# Finding the pressure at which LaAl2 (cubic Laves) reaches a target volume per atom

The question here is at which pressure the volume per atom of LaAl2 (cubic Laves) reaches 21.1 Å³, within 0.1 Å³. Calculations with PET-OMAD-S in UPET are used to answer it. Within this work, runs are possible at 0, 1.5, 3, 4.5 and 6 GPa and at no other settings.

With 0 GPa as the first setting, the result is 21.6 Å³. It is known that pressure lowers the volume per atom. With the present value too high, the next run therefore uses 1.5 GPa, which yields 21.1 Å³. This is within the tolerance, so the search ends here.